Among 8 crystals of space group Fm-3m that contain fluorine, one with a minimum direct gap of 4.678 eV, within 0.100 eV, is sought. Calculations with LDA in GPAW are run one candidate at a time. Before these calculations, the structures had been relaxed with r2SCAN.

The following table lists the candidates with their mean atomic mass, known beforehand.

```
candidate  mean atomic mass (u)
Rb2KAsF6                  39.89
Rb2NaRhF6                 41.08
Na3InF6                   29.78
NaTl2RhF6                 64.86
Rb2SnF6                   44.85
K3InF6                    34.61
K2NaRhF6                  31.81
K2SiF6                    24.47
```

Among crystals of space group Fm-3m that contain fluorine, a higher mean atomic mass mostly goes with a smaller minimum direct gap. This follows from earlier results and guides the search. The first candidate is Rb2NaRhF6. Its minimum direct gap comes out at 1.762 eV. Since the value is too low, we move to a lower mean atomic mass. The candidate is K2SiF6 (24.47 u), which gives 7.164 eV. Joining the last two results by a straight line points to a mean atomic mass near 32.11 u. K2NaRhF6 is nearest among those left, with 31.81 u, and gives 1.813 eV. A straight line through the last two points suggests a mean atomic mass of about 27.88 u. The candidate left that comes nearest is Na3InF6, with 29.78 u. It gives 4.671 eV. This matches the target of 4.678 eV. The search stops with this crystal.